### Selection of crystals of two elements by longitudinal speed of sound

This memo describes a search among 10 crystals of two elements for one with a longitudinal speed of sound of 6.439 km/s, within 0.100 km/s. Candidates are calculated one by one with r2SCAN in VASP 6.6.1.

The table below lists the mean nearest-neighbour distance of each candidate, as known from earlier calculations.

```json
[
  {"candidate": "PtSe", "structure": "rock salt", "mean nearest-neighbour distance (Å)": 2.62},
  {"candidate": "TaCo3", "structure": "Cu3Au type", "mean nearest-neighbour distance (Å)": 2.55},
  {"candidate": "SrS", "structure": "rock salt", "mean nearest-neighbour distance (Å)": 3.02},
  {"candidate": "NiSi", "structure": "P2_13", "mean nearest-neighbour distance (Å)": 2.33},
  {"candidate": "MgSe", "structure": "wurtzite", "mean nearest-neighbour distance (Å)": 2.57},
  {"candidate": "CdSe", "structure": "zinc blende", "mean nearest-neighbour distance (Å)": 2.66},
  {"candidate": "TaSi2", "structure": "P6_222", "mean nearest-neighbour distance (Å)": 2.57},
  {"candidate": "Ag2Te", "structure": "P2_1/c", "mean nearest-neighbour distance (Å)": 2.86},
  {"candidate": "AlPt", "structure": "R-3m", "mean nearest-neighbour distance (Å)": 2.62},
  {"candidate": "MnO2", "structure": "Fd-3m", "mean nearest-neighbour distance (Å)": 1.91}
]
```

The selection relies on a trend seen in earlier results for crystals of two elements: those with a larger mean nearest-neighbour distance mostly have a lower longitudinal speed of sound.

The search begins with MnO2. Its longitudinal speed of sound is calculated as 6.989 km/s.

With the result too high, a candidate with a larger mean nearest-neighbour distance is selected, namely TaCo3 at 2.55 Å. It yields 6.116 km/s.

Drawing a straight line through the two most recent results gives a mean nearest-neighbour distance of roughly 2.31 Å. Among those left, NiSi (2.33 Å) is nearest and yields 6.379 km/s.

The crystal sought has thus been found after three runs.